# The pressure required for a chosen density in LiCoO2 (R-3m)

In this exercise, the pressure is varied until the density of LiCoO2 (R-3m) equals 5.19 g/cm³ within 0.01 g/cm³. The values are calculated with PBEsol using VASP. Only the settings 0, 1.5, 3 and 6 GPa may be used for runs. Intermediate values are not accessible.

The first run, at 3 GPa, gives 5.25 g/cm³.
We know from physics that pressure raises the density. With the present value too high, the appropriate next setting is 0 GPa, and the calculation there gives 5.15 g/cm³.
Drawing a straight line through the two most recent points, we expect the target at roughly 1.2 GPa. The closest setting we can use is 1.5 GPa. It gives 5.20 g/cm³.
The result is within the tolerance, so the target of 5.19 g/cm³ is met and no further runs are needed.